The question was which of 8 films with (11-20) faces that contain oxygen has an ionisation energy of 4.7 eV, within 0.1 eV. The ionisation energy had to be calculated with revTPSS in VASP for one candidate at a time. The structures were not relaxed in these calculations but had been relaxed with PBE before. For each candidate, the band gap has been calculated previously and is given in the following table.

| candidate | crystal structure | film | band gap (eV) |
|---|---|---|---|
| CdMoSnO6(11-20) | P312 | 5.3 Å | 2.6 |
| Ba2SO(11-20) | P3m1 | 9.2 Å | 2.4 |
| Y2Al2SeO5(11-20) | – | 11 Å, Se at the surface | 2.8 |
| LaInCu2O4(11-20) | – | 8 Å, In at the surface | 1.4 |
| YAlO3(11-20) | – | 11 Å, O at the surface | 4.2 |
| LiCoO2(11-20) | P6_3mc | 5.7 Å | 0.2 |
| MgScGaO4(11-20) | R3m | 6.7 Å | 3.2 |
| LaCuO2(11-20) | – | 8 Å, La at the surface | 2.2 |

For films with (11-20) faces that contain oxygen, earlier results indicate that the ionisation energy is mostly higher where the band gap is larger. The choice of candidates followed this. The first candidate was LaInCu2O4(11-20), for which the ionisation energy came out as 5.0 eV. To bring the value down, the next crystal needed a smaller band gap. I took LiCoO2(11-20), with 0.2 eV, and the result was 4.7 eV. This crystal is therefore the one sought, found after two runs.